# Finding the pressure that gives CaTi2PbO6 (P4/mmm) the volume per atom we want

Which pressure gives CaTi2PbO6 (P4/mmm) a volume per atom of 11.63 Å³, to within 0.01 Å³? We find out by calculating with r2SCAN+rVV10 in the unnamed plane-wave code. The runs are limited to 0, 1.5, 3 and 4.5 GPa, and nothing in between.

We begin with 0 GPa, which gives 11.72 Å³. Right now we are too high. Here the physics helps: pressure lowers the volume per atom. That points us to 1.5 GPa, which gives 11.63 Å³. We are within the tolerance now, so we can stop. In total it takes two runs.